The question in this part is which of 13 crystals of space group P3m1 that contain carbon has a Young's modulus of 152.8 GPa, within 10.0 GPa, where the Young's modulus is calculated for one candidate at a time with PET-MAD-S 1.6 in UPET 0.3.1.

For each of the candidates, the formation energy had already been calculated previously, and the values are listed below.

```
candidate	formation energy (eV/atom)
Nb2VCN2	-1.027
BaCd2TeC	-0.097
NbMo3C2N2	-0.417
Si3C	0.279
Zr2HfCN2	-1.720
Si2Sn3C3	0.724
Ti2MoCN2	-1.252
TiSi2C3	-0.264
VWCN	-0.442
HfWC	-0.487
ZrTa2SiC4	-0.190
GeSnPb2C2	1.027
TaWC	-0.395
```

Earlier results for crystals of space group P3m1 that contain carbon show that those with a higher formation energy mostly have a lower Young's modulus, and this trend was used to guide the choice of candidates.

The first candidate is TaWC, whose Young's modulus comes out as 337.2 GPa.

This is too high, so the next candidate should have a higher formation energy: Si2Sn3C3, with a formation energy of 0.724 eV/atom, which gives 152.7 GPa.

That is within the tolerance, which identifies this crystal as the one being searched for.